13 crystals of space group P2/m that contain palladium are candidates. Target Debye temperature: 327 K, within 3 K. Each is calculated in turn with EAM in LAMMPS.

The volume per atom of each candidate is known from earlier calculations.

\begin{tabular}{lr}
\hline
candidate & volume per atom (Å³) \\
\hline
FeNiPd2 & 13.2 \\
Fe2CoPd & 12.4 \\
FeNiPdPt & 12.8 \\
Ni2PdPt & 12.8 \\
FeCoPd2 & 13.2 \\
Co4Ni8PdPt & 11.6 \\
FeCoNiPd & 12.2 \\
Au2PdPt & 15.8 \\
CoPd2Pt & 13.8 \\
Co2AgPd & 13.7 \\
CoNiPdPt & 12.9 \\
Fe2Ni8PdPt & 11.5 \\
CoNiPd2 & 13.2 \\
\hline
\end{tabular}

In earlier results for crystals of space group P2/m that contain palladium, the Debye temperature is mostly lower when the volume per atom is larger. This is used to pick candidates.

FeCoNiPd first: 340 K.

The result is too high, so Fe2CoPd follows, its volume per atom larger at 12.4 Å³. Result 325 K.

That meets the target. The search ends with this crystal after two runs.